Target: density equal to 5.1 g/cm³ within 0.1 g/cm³, among 10 crystals that contain arsenic. Method PBEsol, code VASP, one candidate per run. Candidates with their known mean atomic mass:

| candidate | structure | mean atomic mass (u) |
|---|---|---|
| Al5GaAs4P2 | Cm | 47.19 |
| AlGa3As2P2 | Cm | 55.99 |
| BaCa2As2 | P-3m1 | 73.47 |
| LaYRh2As2 | Pmm2 | 97.25 |
| Al5AsP4 | Imm2 | 33.37 |
| FeAsS | P2_1/c | 54.28 |
| Ga2Sb2As3P | R3m | 79.84 |
| MgSiSbAs | I2_12_12_1 | 62.27 |
| Li4Fe4As3P | Amm2 | 42.24 |
| AlIn2BSb2As2 | Amm2 | 82.60 |

In crystals that contain arsenic, the mean atomic mass and density have mostly moved together in earlier results: a higher mean atomic mass, a higher density. That is used to pick the next candidate.

AlGa3As2P2 first: 4.3 g/cm³.

Too low, so next a crystal with a higher mean atomic mass: BaCa2As2 (73.47 u), which gives 3.8 g/cm³.

For BaCa2As2 the value moved away from the target. The tendency with mean atomic mass does not hold here. Since the value is too low, a higher mean atomic mass is needed. LaYRh2As2, with 97.25 u, gives 7.9 g/cm³.

Linear estimate from the last two points: mean atomic mass about 81.01 u. Nearest candidate left: Ga2Sb2As3P at 79.84 u. Result: 5.1 g/cm³.

That is close enough to 5.1 g/cm³ to be within the tolerance, so this crystal is the one sought.